**Tuning the bulk modulus of TiAl (P4/mmm) by pressure**

At which pressure does the bulk modulus of TiAl (P4/mmm) reach 143.74 GPa, within 1.00 GPa? Calculations with PBEsol in Quantum ESPRESSO 7.5 answer this. Calculations can be done at 0, 2, 4, 6 and 8 GPa and at no other setting.

Starting at 0 GPa, the result is 120.73 GPa. A value that is too low at the outermost setting leaves a single direction open. The search therefore continues with 4 GPa and obtains 135.82 GPa. A linear estimate from the last two runs puts the target at about 6.1 GPa. The nearest available setting, 6 GPa, gives 143.16 GPa. With 143.16 GPa at 6 GPa, the target of 143.74 GPa is met after three runs.